I now ask what strain along [010] under uniaxial stress brings the minimum direct gap of K2NaGaP2 (Ibam) to 1.443 eV, allowing a tolerance of 0.009 eV. To find out, I carried out a series of PBE+D4 calculations in CP2K 2026.2. Calculations are available only at the following settings: -3, -1.5, 0, +1.5 and +3 %.

I started the search at 0 %, where the value comes out as 1.391 eV.

This is too low. Since one run does not tell me in which direction to move, I made a second run at -1.5 %, which gives 1.438 eV.

This lies within the tolerance of the target, so I end the search here, after two runs.